Finding the share of Se replaced by S that gives W3TeSe5 (single layer) a chosen lattice parameter a

At which share of Se replaced by S does the lattice parameter a of W3TeSe5 (single layer) reach 3.2352 Å, to within 0.0060 Å? Calculations with Stillinger-Weber in LAMMPS are used to find out. Calculations can be run only at the following settings: 0, 40, 60, 80 and 100 %.

We begin at 40 %, which gives 3.2797 Å. Too high, then. Since one run alone does not indicate the direction, we make a second at 60 % and obtain 3.2531 Å. From the last two runs, a linear estimate places the target near 73 %. The run at 80 %, the nearest available, yields 3.2250 Å. The search ends without a setting that fits. Between 60 % and 80 %, which sit next to each other among the available settings, the results bracket 3.2352 Å but both miss the tolerance. The nearer one is 80 %, giving 3.2250 Å, and a straight-line estimate places the target at about 73 %.